# Matching a target minimum direct gap within a set of crystals that contain indium

Here we search for a minimum direct gap of 1.42 eV, within 0.07 eV, among 9 crystals that contain indium. Candidates are calculated one at a time with HSE06+D3(BJ) in VASP 6.6.1. The atomic positions and cell shapes were relaxed with PBEsol first.

Each candidate comes with a known mean atomic mass, shown in this table.

```
candidate	structure	mean atomic mass (u)
AlInSbAs	P3m1	84.62
In2CS	R3m	68.43
Al2Ga3InN6	P3m1	38.50
GaInSb2	R3m	107.02
Al2GaIn3Sb6	Cm	99.89
Ga2InN3	P-3m1	49.38
InAlSb2	R3m	96.33
GaInSb2	P-4m2	107.02
In3SbP2	I-4m2	88.03
```

We pick candidates with one trend in mind. In earlier results for crystals that contain indium, a higher mean atomic mass mostly came with a smaller minimum direct gap. The first candidate is Ga2InN3, and its minimum direct gap comes out as 2.62 eV. We need a lower result, which points to a higher mean atomic mass. AlInSbAs, with 84.62 u, gives 0.17 eV. A straight line through the last two results puts the target at a mean atomic mass of about 66.64 u. Of the remaining candidates, In2CS (68.43 u) comes nearest, and it gives 0.41 eV. The search ends here without a hit. The rule that guided it, combined with what we computed, points to a mean atomic mass somewhere from 49.38 u to 68.43 u. There is no untried candidate in that interval, so we stop. For the record, the closest result was the one for In2CS, at 0.41 eV.